Calculations with r2SCAN+D3(BJ), performed in VASP 6.6.1, are used to find the strain along [010] under uniaxial stress at which WMoSe3S (Pm) has a volume per atom of 20.056 Å³, allowing a deviation of 0.020 Å³. Calculations are available only at the settings -1.6, -0.8, 0, +0.8 and +1.6 %.

A first calculation at 0 % gives a value of 19.868 Å³. At this stage the value was too low. It is known that stretching a crystal usually gives it more volume. The search therefore turned to +1.6 %, and the result was 20.066 Å³.

The result falls within the tolerance, which ends the search after two runs. Interpolation between the runs suggests that 20.056 Å³ is reached precisely at about +1.519 %.